For ScZnInO4 (R3m), we are looking for the biaxial strain in the (0001) plane that gives an in-plane stress of -7.10 GPa within 0.60 GPa. Each run is a WC calculation in SIESTA. For now, the set of settings we can run is limited to -2, -1, +1 and +2 %.

We started at +1 % and got 3.00 GPa. So far the result is too high. Since more stretching needs more tensile stress, we moved to -1 % next, and that gave -3.20 GPa. The linear estimate from the two most recent runs is about -2.3 %, so we went to the nearest available setting, -2 %. That gives -6.94 GPa. That is within the tolerance, so the search ends here after three runs.